## Screening of crystals that contain germanium for effective hole mass

Among 9 crystals that contain germanium, a crystal with an effective hole mass of 0.80 mₑ within 0.10 mₑ is sought. The effective hole mass is obtained for one candidate after another from RPBE calculations in VASP. All crystal structures had been relaxed with PBEsol before the present calculations were made.

Earlier calculations provide the minimum direct gap for each candidate. These values are given in the following table.

| candidate | structure | minimum direct gap (eV) |
|---|---|---|
| TiSiGeSnO8 | Imm2 | 2.048 |
| Mg2SiGeO6 | Cc | 3.936 |
| HfSiGeSnO8 | Imm2 | 2.091 |
| Sc2Ge2Te5 | P-3m1 | 0.704 |
| Si5Ge9 | R3m | 0.684 |
| Y2Ge2Te5 | P-3m1 | 0.941 |
| Ca2GeO4 | P2_1/c | 4.277 |
| SiGeSnPbO8 | Imm2 | 0.593 |
| PtGeO3 | Cc | 0.750 |

Earlier results for crystals that contain germanium show that those with a larger minimum direct gap mostly have a larger effective hole mass. This guides the choice of the next candidate.

The first candidate is Si5Ge9, whose effective hole mass comes out as 0.13 mₑ. With the result too low, a candidate with a larger minimum direct gap is selected, namely PtGeO3 at 0.750 eV. It yields 1.86 mₑ. The result lies above the target, so Sc2Ge2Te5 is taken next because of its smaller minimum direct gap of 0.704 eV. It gives 0.73 mₑ. This is the crystal that was sought, and the search ends.